Setting the effective hole mass of AlGaO3 (Cm): a search over biaxial strain in the (001) plane

AlGaO3 (Cm): the biaxial strain in the (001) plane is sought at which the effective hole mass equals 3.731 mₑ within 0.040 mₑ. Runs use mBJ in VASP 6.6.1. The crystal structures were relaxed beforehand with PBE. Runs are available only at -3, -2, -1 and 0 %.

Run 1 at 0 % yields 4.088 mₑ. Run one sat at the edge of the available settings and came out too high. With one side left to search, −2 % is next. Result: 3.422 mₑ. From a straight line through the two latest results, the target is expected near −1.1 %. At −1 %, the nearest setting available, the result is 3.711 mₑ. The result lies within tolerance. Total: three runs.